Finding the pressure that gives Cu (fcc) the wanted density

The goal is a density of 9.513 g/cm³, within 0.020 g/cm³, for Cu (fcc). The setting to adjust is the pressure, and each run uses PBEsol in the unnamed plane-wave code. You may choose from 0, 1.5, 3 and 4.5 GPa, and no other settings are possible.

We start at 0 GPa and obtain 9.322 g/cm³.

So far the result is too low, and it is known that pressure raises the density. The search therefore continues with 3 GPa and obtains 9.482 g/cm³.

That moved in the right direction, though not far enough. Going further, to 4.5 GPa, gives 9.559 g/cm³.

Between the neighbouring settings 3 GPa and 4.5 GPa, the results bracket 9.513 g/cm³, yet both miss the tolerance. Of the two, 3 GPa comes closest with 9.482 g/cm³. Interpolating linearly, the target would be reached near 3.6 GPa.

To summarise, the next table shows all of these runs in the order they were performed.

| pressure (GPa) | density (g/cm³) |
|---|---|
| 0 | 9.322 |
| 3 | 9.482 |
| 4.5 | 9.559 |